Strain along [001] under uniaxial stress needed for a given volume per atom in Al3InSbP3 (Pmm2)

The question here is at which strain along [001] under uniaxial stress the volume per atom of Al3InSbP3 (Pmm2) reaches 24.217 Å³, within 0.010 Å³. It is answered with rev-vdW-DF2 calculations in CP2K. Calculations for this entry are available only at -1, 0, +1 and +2 %.

The first run, at −1 %, gives 24.136 Å³. The value so far is too low, and since stretching a crystal usually gives it more volume, the next setting to try is +1 %, which gives 24.301 Å³. A straight line through the last two runs reaches the target at about 0.0 %. The nearest available setting is 0 %, which gives 24.223 Å³. The value is close enough to the target of 24.217 Å³, which ends the search after three runs.